## Which of the crystals that contain sulfur has the wanted minimum direct gap?

This example searches among 14 crystals that contain sulfur. The goal is a minimum direct gap of 1.239 eV, within 0.100 eV. Each run calculates one candidate with vdW-DF-cx in SIESTA. The mean atomic mass is known in advance for each crystal. Here are the values.

```
candidate       structure  mean atomic mass (u)
Ag3SBr                 R3                    87
CdS              wurtzite                    72
ZrHf2S6               R-3                    71
ZnBe3Te2S2            R3m                    51
K2S          antifluorite                    37
Mg4Se3S                Pm                    46
H2SO3                  P1                    14
GaIn3Se3S            P3m1                    85
PtSnSe3S               Pm                    97
AgGaS2              P-4m2                    60
Hf3Se2S4             P3m1                    91
AlInCu2SeS3            P1                    56
GaSBr                Pmmn                    61
InS              P6_3/mmc                    73
```

Earlier results for crystals that contain sulfur show that those with a higher mean atomic mass mostly have a smaller minimum direct gap. We use this to choose the next candidate.

1. The search begins with ZrHf2S6, which gives 1.398 eV.
2. The result lies above the target. So we turn to InS, which has a higher mean atomic mass of 73 u. Its value is 0.737 eV.
3. The value is below the target. The next candidate should have a lower mean atomic mass. We take CdS, whose mean atomic mass is 72 u. The result is 1.247 eV.

The search ends here, since this crystal is the one we looked for.